Finding the pressure that gives Ga2In3As2P3 (R3m) its target volume per atom

Goal: find the pressure at which the volume per atom of Ga2In3As2P3 (R3m) reaches 24.548 Å³, within 0.080 Å³. We run SevenNet-0 calculations in SevenNet 0.13.0. The only settings we can calculate are 0, 1, 2, 3 and 4 GPa.

Starting point 0 GPa. Result: 25.326 Å³. We know that pressure lowers the volume per atom. With the value too high, the next setting is 1 GPa, and it returns 24.889 Å³. The linear estimate from the last two runs points to 1.8 GPa. We run at 2 GPa, the closest setting we have, and get 24.499 Å³. Target reached: 2 GPa gives 24.499 Å³. Total: three runs.